Which of these 13 crystals that contain ruthenium has a density of 12.504 g/cm³, to within 0.300 g/cm³? We work through them one at a time with PBE in the unnamed plane-wave code. Below is the mean atomic mass of each candidate, known before the search starts.

```
candidate          structure  mean atomic mass (u)
MgRuO3                   R3c                    35
TaZn2Ru              Heusler                   103
RuTe2                   Pa-3                   119
Ba2TaRuO6             P4/mmm                    65
Hf3Ru2                P6_3/m                   148
TiRu               CsCl type                    74
BaRuO3      cubic perovskite                    57
Al7Cu4Ru                Pmmm                    45
ZrRu               CsCl type                    96
Pt5RuSi5Ge                Pm                   107
Ti2MnRu               P4/mmm                    63
La2AlRuO6             P4/mmm                    50
Nb3Ru2N5                R-3m                    55
```

Among crystals that contain ruthenium, a higher mean atomic mass mostly goes with a higher density, according to earlier results. This tells us where to look first.

Our first calculation is for BaRuO3: 7.189 g/cm³. To bring the value up we choose a higher mean atomic mass: RuTe2 has 119 u and gives 8.759 g/cm³. Below target, so we go to Hf3Ru2, whose mean atomic mass is higher at 148 u. Result: 12.313 g/cm³. That is within the tolerance, so this is the crystal we were looking for.